### Identifying which of the crystals that contain cadmium meets a set minimum direct gap

Calculations with LAK in VASP were run on one candidate at a time to find which of 12 crystals that contain cadmium had a minimum direct gap of 2.106 eV, within 0.090 eV. The geometries had been relaxed with a different method, PBEsol, prior to these calculations. The candidates and their known mean atomic mass were as follows.

| candidate | structure | mean atomic mass (u) |
|---|---|---|
| ZnCdW2O8 | P2 | 56.12 |
| Cd2SiGeO6 | R3 | 42.15 |
| V2CdO6 | C2/m | 34.48 |
| Cd2SeS | R-3m | 83.96 |
| CdTe | wurtzite | 120.00 |
| MgZnCd3Te5 | R3m | 106.49 |
| TiCdP2 | R3m | 55.56 |
| Mg4Cd3Se3S4 | R3m | 57.11 |
| LaScCdO4 | I4mm | 51.47 |
| Cd4Hg3Te6Se | Cm | 135.43 |
| Mg3Cd4Te6Se | Cm | 97.65 |
| Zn3CdTe4 | Cm | 102.37 |

Candidates were picked using a trend seen in earlier results for crystals that contain cadmium, where those with a higher mean atomic mass mostly showed a smaller minimum direct gap. Starting with V2CdO6, the result was 2.998 eV. To bring the value down toward the target, Mg4Cd3Se3S4 was taken next for its higher mean atomic mass of 57.11 u. The result was 2.122 eV. The tolerance was met with this crystal, and the search ended.